At which thickness of a film with (10-10) faces does the density of states near the Fermi level of NbMoAs2 (P-3m1) reach 0.479 states/eV per atom, within 0.010 states/eV per atom? Calculations with r2SCAN+SOC in the unnamed plane-wave code answer this. The geometry of each crystal comes from an earlier relaxation with PBEsol, which is a different method from the one used here. Calculations are available only at the following settings: 5.8, 8.6, 11.5 and 14.4 Å.

At 11.5 Å, the starting point, the result is 0.518 states/eV per atom.

The value is too high. Since one run alone does not show which way to go, we make a second at 5.8 Å, which gives 0.827 states/eV per atom.

Turning round after a step in the wrong direction, we try 14.4 Å and find 0.486 states/eV per atom.

This lies within the tolerance of the target, so the search ends after three runs.